### WMoO4 (Cmmm): density of states near the Fermi level controlled by thickness of a film with (100) faces

The density of states near the Fermi level of WMoO4 (Cmmm) is to be brought to 0.398 states/eV per atom, within 0.006 states/eV per atom, by varying the thickness of a film with (100) faces. Each run is a PBEsol calculation in Quantum ESPRESSO. Runs are possible only at the following settings: 3.5, 7, 10.5 and 13.9 Å.

Starting at 7 Å, the result is 0.476 states/eV per atom. Since the value is too high and the direction is not yet known, the next run is at 10.5 Å. It gives 0.411 states/eV per atom. The last step went the right way but not far enough. The next run, at 13.9 Å, gives 0.396 states/eV per atom. The result is close enough to 0.398 states/eV per atom, and the search is complete after three runs.

All runs described above, in the order they were made:

| thickness (Å) | DOS within 0.2 eV of the Fermi level (states/eV per atom) |
|---|---|
| 7 | 0.476 |
| 10.5 | 0.411 |
| 13.9 | 0.396 |